We ask at which pressure the lattice parameter b of Si3Ge (P2_1/m) reaches 3.851 Å within 0.003 Å, and answer this with PBE calculations in VASP. We compute this quantity only at 0, 1.5, 3 and 4.5 GPa.

Starting at 1.5 GPa, we obtain a value of 3.873 Å.

Because pressure usually shortens the lattice parameters and the present value is too high, we choose 3 GPa as the next setting. It gives 3.852 Å. The result meets the tolerance, and no further runs are needed.